This search uses MACE-MPA-0+D3(BJ) in MACE 0.3.16 to find out at which biaxial strain in the (0001) plane the mean nearest-neighbour distance of NaRhO2 (R-3m) comes to 2.1499 Å, within 0.0020 Å. The available settings are limited to -3, -1.5, 0, +1.5 and +3 %.

First up is 0 %, giving 2.1590 Å. The current value is too high. It is known that stretching a crystal usually moves its atoms apart, so -3 % is the sensible next setting. It gives 2.1413 Å. By a linear estimate from the last two points, the target sits at about -1.5 %. The run at -1.5 %, the closest available, gives 2.1494 Å. This is close enough to 2.1499 Å, and the search ends.